Finding the share of Ge replaced by Si that gives Ge (diamond) a chosen volume per atom

Our aim is a volume per atom of 20.309 Å³ for Ge (diamond), within 0.200 Å³, by choosing the share of Ge replaced by Si. We find the right setting through SevenNet-0 calculations done with SevenNet 0.13.0. The settings open to us are limited to 0, 12.5, 62.5, 75 and 100 %, so only these can be considered.

At 0 %, the first calculation yields 23.769 Å³. Too high at the first, end-of-range setting. That leaves settings on one side only. The next, 12.5 %, gives 23.169 Å³. A straight line through the last two runs reaches the target at about 72 %. The nearest setting available is 75 %, which gives 21.120 Å³. If we draw a straight line through the last two results, it meets the target near 100 %. We therefore run at 100 %, the closest available setting, and obtain 20.382 Å³. This value is close enough to the target, so the search is finished.